To find a shear modulus of 29.8 GPa, within 3.0 GPa, among 9 crystals of space group P-43m that contain antimony, I ran MACE-MPA-0+D3(BJ) calculations in MACE for one candidate after another.

Listed here is the volume per atom of each candidate, as obtained in earlier calculations.

<table>
<tr><th>candidate</th><th>volume per atom (Å³)</th></tr>
<tr><td>Ti4Co4Sb3As</td><td>15.99</td></tr>
<tr><td>GaIn3Sb4</td><td>33.14</td></tr>
<tr><td>Ga3InSb4</td><td>30.20</td></tr>
<tr><td>In4SbP3</td><td>27.96</td></tr>
<tr><td>In4Sb3P</td><td>32.30</td></tr>
<tr><td>La4Pt4Bi3Sb</td><td>26.58</td></tr>
<tr><td>La4Pt4BiSb3</td><td>25.89</td></tr>
<tr><td>Al4Sb3As</td><td>27.16</td></tr>
<tr><td>Ti4Co4SbAs3</td><td>15.09</td></tr>
</table>

Among crystals of space group P-43m that contain antimony, a larger volume per atom has generally gone together with a lower shear modulus in earlier results. The selection here is guided accordingly.

Starting with In4Sb3P, the result is 17.4 GPa.

Since the result is below the target, I chose a crystal with a smaller volume per atom, namely Ga3InSb4 (30.20 Å³), which gave 22.5 GPa.

Draw a straight line through the last two points. It reaches the target at a volume per atom of roughly 27.19 Å³. Al4Sb3As, at 27.16 Å³, is the closest match left. It gives 27.3 GPa.

That matches the target of 29.8 GPa, so this crystal is the one looked for.